## Matching the mean nearest-neighbour distance of BiSbTe2Se (C2/m) to a target value through the biaxial strain in the (100) plane

The aim is a mean nearest-neighbour distance of 3.009 Å for BiSbTe2Se (C2/m), within 0.001 Å. The biaxial strain in the (100) plane required is searched for with PBE+D3(BJ) in Quantum ESPRESSO 7.5. Calculations are available for -3, -1.5, 0, +1.5 and +3 % only.

The first calculation, at 0 %, results in 2.995 Å.

It is known that stretching a crystal usually moves its atoms apart. As the current value is too low, +3 % is run next and gives 3.009 Å.

With this, the tolerance is satisfied. In total, two runs were made.